### Adjusting the pressure to set the volume per atom of Fe3SO6 (R3)

Using r2SCAN in VASP 6.6.1, we look for the pressure that gives Fe3SO6 (R3) a volume per atom of 10.00 Å³, within 0.10 Å³. We are restricted to the settings 0, 5, 10 and 15 GPa, since these are the only ones for which calculations can be run.

At 0 GPa, the starting point, the result is 11.94 Å³. It helps here to recall that pressure lowers the volume per atom. The value obtained so far is too high, so the next run uses 5 GPa, on the side this indicates, and yields 11.08 Å³.

Drawing a straight line through the last two results, we expect the target at about 11.3 GPa. The closest setting we can use is 10 GPa. It gives 10.50 Å³. The last two runs, joined by a straight line, point to roughly 14.3 GPa. At 15 GPa, the nearest available setting, the result is 10.02 Å³. This is close enough to the target, and no further run is needed.